## Screening crystals that contain rhodium for a given mean nearest-neighbour distance

Target: a mean nearest-neighbour distance of 2.924 Å, within 0.020 Å, among 10 crystals that contain rhodium. Candidates are computed one by one using PET-OMAD-S in UPET.

Listed below is the mean atomic mass of each candidate, already known:

```
candidate	mean atomic mass (u)
AlRh (NiAs type)	64.9
PtRhMo6 (Pm-3)	109.2
CuRh (Pmmn)	83.2
PtRh3 (Cu3Au type)	126.0
ZnAlRh2 (P4/mmm)	74.5
La2CdRh2 (P4/mbm)	119.2
Al7Rh3WMo (P312)	64.8
PtRhPb4 (I422)	187.8
YAlRh3 (cubic perovskite)	84.9
LiRhPb4 (I422)	156.4
```

Among crystals that contain rhodium, a higher mean atomic mass has mostly gone with a larger mean nearest-neighbour distance in earlier results. The choice follows this.

The search begins with La2CdRh2, at 2.885 Å. Since the value is too low, we pick PtRh3 with its higher mean atomic mass (126.0 u) and obtain 2.695 Å. PtRh3 took the value further from the target despite its mean atomic mass, so the rule of thumb has limits here. We continue. Since the value is too low, we pick PtRhPb4 with its higher mean atomic mass (187.8 u) and obtain 2.919 Å. That matches 2.924 Å within tolerance, and this crystal is the one looked for, found after three runs.